Calculations with PBE in PySCF 2.15.1 were used to find at which biaxial strain in its plane the band gap of GeBi2Te4 (single layer) came to 0.48 eV, within 0.01 eV. Before these calculations, all structures had been relaxed using PBEsol. At no setting other than -0.5, 0, +0.5 and +1 % was a run possible.

A first calculation at 0 % yielded 0.46 eV. The result fell short of the target, but one run alone did not indicate the direction. A second run at +1 % gave 0.36 eV. The result had moved away from the target. A run on the opposite side, at −0.5 %, gave 0.51 eV. Neither −0.5 % nor 0 % gave a result within the tolerance, although the two settings were neighbours and their results enclosed the target of 0.48 eV. Of the two, 0 % was closer, with 0.46 eV. The target would have been reached at about −0.20 % on a straight line between them.